Among 9 crystals of space group Fm-3m, one is sought with a density of 7.9 g/cm³, within 0.2 g/cm³. Since each density must be calculated with PBEsol+D3 in GPAW, the candidates are taken one by one.

The candidates and their known mean atomic mass are as follows.

| candidate | mean atomic mass (u) |
|---|---|
| Mn3Si | 48.22 |
| AlNi3 | 50.77 |
| Ti3Ta | 81.14 |
| Ti3Sn | 65.58 |
| Fe3Ge | 60.04 |
| Ti3Si | 42.92 |
| Ta3Ru | 160.98 |
| Ti3Al | 42.65 |
| AlCu3 | 54.41 |

The choice is guided by earlier results for crystals of space group Fm-3m, which show that those with a higher mean atomic mass mostly have a higher density.

Starting with Fe3Ge, the density is found to be 9.0 g/cm³. Since the value lies above the target, AlNi3 follows, with its lower mean atomic mass of 50.77 u. It yields 7.8 g/cm³. This crystal is therefore the one that was sought, and the search ends here.